Given 11 crystals that contain barium, we look for one whose maximum zone-centre phonon frequency without LO shift equals 677.8 cm⁻¹ within 20.0 cm⁻¹, calculating candidates one by one with MACE-MPA-0 in MACE 0.3.16.

The table lists the bulk modulus of every candidate, taken from earlier calculations.

```
candidate,bulk modulus (GPa)
Ba3Zr2TiO9 (P-3m1),153
K2BaS2 (P-3m1),24
Ba2TaAlO6 (Fm-3m),160
BaZrAl4Au4 (P4mm),79
BaTiS3 (R3m),55
Ba2TiPbO6 (P4mm),107
Ba2VSbO6 (P4/mmm),129
Ba2ZrTiO6 (P4/mmm),155
PaBa2SmO6 (Fm-3m),117
Ba2ZrPbO6 (Fm-3m),130
Ba2GaOsO6 (Fm-3m),133
```

Among crystals that contain barium, a higher bulk modulus mostly goes with a higher maximum zone-centre phonon frequency without LO shift, according to earlier results. The search uses this rule. The first run concerns PaBa2SmO6 and gives 738.3 cm⁻¹. The result exceeds the target. We therefore choose Ba2TiPbO6, whose bulk modulus is lower (107 GPa), and obtain 685.2 cm⁻¹. This is the required crystal. The search took two runs.